We look for a density of 7.15 g/cm³, within 0.20 g/cm³, among 11 crystals that contain ruthenium. Each candidate is calculated separately. The method is r2SCAN, the program VASP 6.6.1. Each candidate's mean atomic mass is known in advance. It is listed below.

| candidate | mean atomic mass (u) |
|---|---|
| CoNi2RuSi8 (R-3m) | 42 |
| Al4Co2AgRu (I4/mmm) | 54 |
| AlCo2Ru (Heusler) | 61 |
| TiRuPb2O6 (I4/m) | 66 |
| TiCo3Ru3Mo (P4mm) | 78 |
| RuSi (rock salt) | 65 |
| Ta5NbRu6 (C2/m) | 134 |
| NbRu (CsCl type) | 97 |
| Ru2Ge3 (P-4c2) | 84 |
| GdRu2Ge2 (I4/mmm) | 101 |
| MgRuP2 (R3m) | 47 |

Earlier results for crystals that contain ruthenium show a pattern. Those with a higher mean atomic mass mostly have a higher density. We use this to choose the next candidate.

1. We begin with NbRu and obtain 10.22 g/cm³.
2. This is too high. So we pick a crystal with a lower mean atomic mass: TiRuPb2O6, with 66 u. It gives 8.91 g/cm³.
3. Too high. We need a lower mean atomic mass, so we take Al4Co2AgRu (54 u). It gives 7.04 g/cm³.

So this is the crystal we were looking for.